For TiN (rock salt), which thickness of a film with (110) faces gives a mean nearest-neighbour distance of 2.012 Å within 0.002 Å? Calculations with PBEsol in Quantum ESPRESSO answer this. The run grid is fixed at 5.9, 7.4, 8.9 and 10.4 Å. Points between these settings cannot be run.

First run, at 10.4 Å: 2.042 Å.

Run one was made at an extreme setting and came out too high. That leaves settings on one side only. 8.9 Å is next, with a result of 2.032 Å.

The step was too small. Going further, to 7.4 Å, gives 2.012 Å.

That meets the target of 2.012 Å within the tolerance. No further runs are needed.

The runs above are summarized in the table below, oldest first.

```
thickness (Å)	mean nearest-neighbour distance (Å)
10.4	2.042
8.9	2.032
7.4	2.012
```